You wanted to know at which biaxial strain in its plane GaIn3Se4 (single layer) has a film height of 5.35 Å, to within 0.01 Å. I ran PET-OMat-S in UPET at several settings to find out. The setup allows runs at 0, +1, +2 and +4 %, but not at any other setting.

First I tried +1 % and got 5.31 Å.

The value was below the target, so I added a run at 0 % to see the direction. That gave 5.35 Å. That was close enough, so the search ended after two runs.